# Finding the share of Mn replaced by W that gives MnB2 (R-3m) a chosen density of states near the Fermi level

This section describes a search for the share of Mn replaced by W that brings the density of states near the Fermi level of MnB2 (R-3m) to 0.282 states/eV per atom, within a tolerance of 0.007 states/eV per atom. All runs used r2SCAN in VASP 6.6.1. The setting can take only the values 0, 50, 75 and 100 %, and no other values were available for the calculations.

The first run, at 50 %, gives 0.309 states/eV per atom. Because the value is too high and one run gives no direction, we made a second run at 100 %. This yields 0.267 states/eV per atom. Fitting a straight line to the last two points gives an estimate of about 82 %. The next run is at the nearest available setting, 75 %, and gives 0.284 states/eV per atom. This is within the tolerance, so the search is complete.